**CuSbC2O6 (R-3): setting the lattice parameter c with the pressure**

The question here is at which pressure the lattice parameter c of CuSbC2O6 (R-3) reaches 15.530 Å, within 0.030 Å. We answer it with PBEsol calculations in VASP. The available settings are limited to 0, 1.5, 3 and 4.5 GPa.

Starting at 0 GPa, the result is 16.053 Å. Our current value is too high, and pressure usually shortens the lattice parameters. The search therefore moves to 3 GPa, which gives 15.704 Å. A linear estimate from the last two runs points to about 4.5 GPa. The nearest setting we can use is 4.5 GPa, and it gives 15.538 Å. That is within the tolerance, so the search ends here.